**Strain along [110] under uniaxial stress needed for ZrHfN2F2 (P-4m2) to reach a target static permittivity**

Calculations with PBEsol in Quantum ESPRESSO were run to find the strain along [110] under uniaxial stress that brought the static permittivity of ZrHfN2F2 (P-4m2) to 32.7 within 0.2. The available runs covered 0, +1, +2 and +3 %, and nothing in between or beyond.

At 0 %, the initial run yielded 30.6.

Since the first run was already at the limit of the range and gave too low a value, the remaining settings all lay in one direction. +2 % was selected next. Result: 32.7. The tolerance was met, and the search ended here.